One of 9 crystals of space group P3m1 that contain arsenic is wanted with an effective electron mass of 0.09 mₑ, within 0.02 mₑ. Candidates are calculated one at a time with PBEsol, using VASP. The table below gathers the minimum direct gap of each candidate, taken from earlier calculations.

| candidate | minimum direct gap (eV) |
|---|---|
| Al4SbAs3 | 0.538 |
| Y4AlGaAs6 | 0.523 |
| Y2AsN | 1.306 |
| Ca2AsI | 2.056 |
| Sc2AsN | 1.038 |
| AlB2As2P | 1.548 |
| AlIn5AsP5 | 0.457 |
| MgGeAsN | 0.979 |
| La2AsN | 1.177 |

Earlier results for crystals of space group P3m1 that contain arsenic offer a useful guide: among them, a larger minimum direct gap mostly goes with a larger effective electron mass. That pattern shapes the choice of which candidate to try. The search starts with Sc2AsN, which gives 1.00 mₑ. Being too high, the result points towards a smaller minimum direct gap, so AlIn5AsP5 is tried next. Its minimum direct gap is 0.457 eV, and it yields 0.05 mₑ. A linear estimate places the target at a minimum direct gap of around 0.481 eV, so the next candidate is Y4AlGaAs6, whose minimum direct gap is 0.523 eV. It gives 0.10 mₑ. This is within the tolerance of the target value, so this crystal is the answer.